**Setting the biaxial strain in the (100) plane to get the target minimum direct gap for Si3GeSeN4O (P1)**

I wanted to find the biaxial strain in the (100) plane at which Si3GeSeN4O (P1) has a minimum direct gap of 4.181 eV (tolerance 0.005 eV), so I ran the unnamed code with r2SCAN at several settings. Runs are possible only at -1.5, -0.75, 0 and +1.5 %.

I started at 0 % and got 4.261 eV. The value was above the target. Since a single run doesn't show the direction, I made a second one at +1.5 %, which gave 4.179 eV. Close enough to the target, so I stopped here.